Selecting from crystals with the rock-salt structure by maximum zone-centre phonon frequency without LO shift

The target is a maximum zone-centre phonon frequency without LO shift of 131.58 cm⁻¹, within 10.00 cm⁻¹, among 13 crystals with the rock-salt structure. Each candidate is calculated separately with PET-MAD-S 1.6 in UPET 0.3.1.

The mean nearest-neighbour distance of the candidates, taken from earlier calculations, is listed below.

| candidate | mean nearest-neighbour distance (Å) |
|---|---|
| InSe | 2.9330 |
| ZrC | 2.3619 |
| SnSb | 3.0615 |
| LiCl | 2.5601 |
| InTe | 3.1178 |
| LaP | 3.0130 |
| ZnS | 2.5301 |
| LaSe | 3.0506 |
| AgBr | 2.8976 |
| YTe | 3.0769 |
| YBi | 3.1620 |
| HfN | 2.2650 |
| MoC | 2.1846 |

Earlier results for crystals with the rock-salt structure show that those with a larger mean nearest-neighbour distance mostly have lower values of maximum zone-centre phonon frequency without LO shift. This guides the choice.

1. The search starts with YTe: 169.04 cm⁻¹.
2. This is above the target. A candidate with a larger mean nearest-neighbour distance should help, and YBi has one, at 3.1620 Å. Its result is 132.84 cm⁻¹.

Being close enough to 131.58 cm⁻¹, this crystal ends the search.